Finding the biaxial strain in the (001) plane that gives Ta3VO10 (Pm) a chosen minimum direct gap

We want to find the biaxial strain in the (001) plane at which the minimum direct gap of Ta3VO10 (Pm) comes to 1.590 eV, to within 0.008 eV, and use vdW-DF-cx calculations in SIESTA 5.4.2 for this purpose. The crystal structures used here had been relaxed beforehand with LDA. It is worth keeping in mind that the runs are limited to a fixed set of settings, namely 0, +1.2, +2.4 and +3.6 %.

The search begins at 0 %, where the value is 1.639 eV.
Since the first run, made at the end of the range, gave a value that was too high, every setting that could lower it lies on the same side. We take +2.4 % next and find 1.522 eV.
Drawing a straight line through the last two results, we expect the target near +1.0 %. We run the closest available setting, +1.2 %, and obtain 1.586 eV.
The search ends here after three runs. At +1.2 % the value is 1.586 eV, which meets the target.